Finding the biaxial strain in the (0001) plane at which Si5PbN8 (R-3m) reaches the wanted mean nearest-neighbour distance

For Si5PbN8 (R-3m), the aim is to find the biaxial strain in the (0001) plane at which the mean nearest-neighbour distance becomes 1.887 Å, within 0.002 Å. This was done with PBE, using GPAW. Keep in mind that we can run it at -1.5, -0.75, 0, +0.75 and +1.5 %, and at no other setting.

The first setting tried was 0 %, and it gave 1.873 Å. The value so far is too low. Since stretching a crystal usually moves its atoms apart, the next setting belongs on the side that corrects this, so I tried +0.75 %, which gives 1.880 Å. A straight line through the last two runs reaches the target at about +1.50 %. The nearest setting available is +1.5 %, which gave 1.888 Å. That meets the target within the tolerance, so there was no need to go further. In all, the search used three runs.